### Finding the strain along [110] under uniaxial stress at which Si (diamond) reaches a target uniaxial stress

At which strain along [110] under uniaxial stress does the uniaxial stress of Si (diamond) reach -3.854 GPa, within 0.400 GPa? Runs with SCC-DFTB in DFTB+ 25.1 answer this. Runs are restricted to -2.4, -1.2, +1.2 and +2.4 %, and the search is confined to these settings.

At -1.2 %, the first calculation gives -1.957 GPa. It is known that more stretching needs more tensile stress. Because the current value is too high, the next run used -2.4 % and obtained -3.990 GPa. That result is within the tolerance, and the search stops after two runs. Interpolating between the runs places exactly -3.854 GPa near -2.32 %.